# Finding the pressure that gives MgB2 (P6/mmm) the wanted basal-plane product of resistivity and mean free path

So, for MgB2 (P6/mmm), we're looking for the pressure where the basal-plane product of resistivity and mean free path comes out at 8.398 ×10⁻¹⁶ Ω m², within 0.010 ×10⁻¹⁶ Ω m². Each run is a PW91 calculation in VASP. Here the choice is fixed in advance: a run is possible at 0, 3, 6 and 9 GPa and at no other setting.

Starting with 0 GPa, the result is 8.501 ×10⁻¹⁶ Ω m². Look at where we started: an end of the range, and the value was already too high. Only one direction is left, so we go to 6 GPa, which gives 8.348 ×10⁻¹⁶ Ω m².

Drawing a straight line through these two points, the target falls at roughly 4.0 GPa. We go to 3 GPa, the closest setting we can use, and get 8.395 ×10⁻¹⁶ Ω m². Close enough to 8.398 ×10⁻¹⁶ Ω m², and the search ends after three runs.